Among 10 crystals of space group R32, one with a mean nearest-neighbour distance of 1.9372 Å (tolerance 0.0300 Å) is sought. Each candidate is calculated separately, PBEsol in VASP. Known mean atomic mass of each candidate:

```
candidate	mean atomic mass (u)
MgGeO3	28.99
SrAl2B2O7	22.93
SrHfFe2O6	47.38
KZn2BO3F2	29.63
PrSc3B4O12	25.55
Mo3AsP2	70.79
SrZrFe2O6	38.65
SrTiFe2O6	34.32
LaScFe2O6	39.16
LuYO3	62.37
```

For crystals of space group R32, earlier results link mean atomic mass and mean nearest-neighbour distance: where the mean atomic mass is higher, the mean nearest-neighbour distance is mostly larger as well. This sets the order of the search. Run 1, LuYO3: 2.2003 Å. To bring the value down, SrHfFe2O6 is chosen for its lower mean atomic mass (47.38 u). Result: 1.9843 Å. From the last two results on a straight line, the target lies at about 44.11 u in mean atomic mass. The run on LaScFe2O6 (39.16 u) gives 1.9835 Å. Above target. Next is SrZrFe2O6, with a lower mean atomic mass of 38.65 u: 1.9873 Å. The rule of thumb fails for SrZrFe2O6: its result moved away from the target. So mean atomic mass is not the only factor. The search goes on. To bring the value down, SrTiFe2O6 is chosen for its lower mean atomic mass (34.32 u). Result: 1.9200 Å. This crystal is the one that was looked for, and the search ends.